# Search over biaxial strain in the (100) plane for a chosen volume per atom of GaAl3N4 (I-42m)

Question: at which biaxial strain in the (100) plane does the volume per atom of GaAl3N4 (I-42m) reach 10.69 Å³, within 0.04 Å³? I answer it with PBE calculations in VASP. My calculations are restricted to -4.5, -3, -1.5 and 0 %, so the answer has to come from those runs.

Starting point: -3 %, giving 10.58 Å³. Stretching a crystal usually gives it more volume. With the current value too low, that points me to 0 %, and the run there gives 10.92 Å³. Taking the last two points as a straight line puts the target at roughly -2.0 %, so I go to -1.5 %, the nearest setting. It gives 10.76 Å³. No setting reaches 10.69 Å³ within the tolerance. The neighbouring settings -3 % and -1.5 % give results on either side of it, but neither is close enough. The closest is -1.5 %, at 10.76 Å³. A straight line between the two results reaches 10.69 Å³ at about -2.1 %.

Below is each run from the steps above, kept in the order I carried them out.

| strain (%) | volume per atom (Å³) |
|---|---|
| -3 | 10.58 |
| 0 | 10.92 |
| -1.5 | 10.76 |